## Finding the biaxial strain in the (0001) plane that gives Mo2TeS3 (P-6m2) the wanted strain normal to the plane

Goal: find the biaxial strain in the (0001) plane that brings the strain normal to the plane of Mo2TeS3 (P-6m2) to 1.2 % within 0.1 %, using MACE-MPA-0+D3(BJ) calculations in MACE. For this check, calculations are possible at -2, -1, +1 and +2 % only, and I cannot add intermediate settings.

At +2 % the result is -1.2 %. It is known that a crystal that is stretched in a plane usually gets thinner across it. The value I have is too low, so I stepped to +1 % on the appropriate side and obtained -0.6 %.

From the last two runs, a linear estimate points to about -2.0 %, so I chose -2 % as the nearest available setting. It gives 1.2 %. That is within tolerance, so I stopped there.